**Finding the biaxial strain in the (100) plane at which RbMnCuS2 (I-4m2) reaches a target in-plane stress**

Here the biaxial strain in the (100) plane is varied until the in-plane stress of RbMnCuS2 (I-4m2) comes to 0.8 GPa, allowing 0.1 GPa either way. Each run is a PBEsol calculation in GPAW 26.7.0. Runs can be set up at -1, -0.5, +0.5 and +1 %, but not at any setting other than these.

At -1 % the result is -0.9 GPa. Here it helps to recall that more stretching needs more tensile stress. The value is currently too low, so the next run uses +0.5 % and gives 0.4 GPa. From a straight line through the two most recent results, the target should be at about +0.96 %. The run at +1 %, as close as possible to that, gives 0.8 GPa. That is within tolerance of the target, so the search stops here.